Search over strain along [001] under uniaxial stress for a target minimum direct gap in LaYAl2O6 (I-42m)

Objective: a minimum direct gap of 3.614 eV ± 0.020 eV for LaYAl2O6 (I-42m), reached by adjusting the strain along [001] under uniaxial stress. Method: PBEsol, run in Quantum ESPRESSO 7.5. Runs can only be made at the following settings: -4.5, -3, -1.5 and 0 %.

A first run at -4.5 % gives a value of 3.945 eV. Setting -1.5 % was chosen next. The first run, at the end of the available range, had given a value above the target, which leaves only settings on one side. The run with -1.5 % gives 3.736 eV. By a linear estimate the target lies at about +0.3 %. The nearest setting, 0 %, is run next and gives 3.619 eV. This agrees with the target within tolerance, which ends the search.

The following table records each of the runs above in the sequence in which they were made.

| strain (%) | minimum direct gap (eV) |
|---|---|
| -4.5 | 3.945 |
| -1.5 | 3.736 |
| 0 | 3.619 |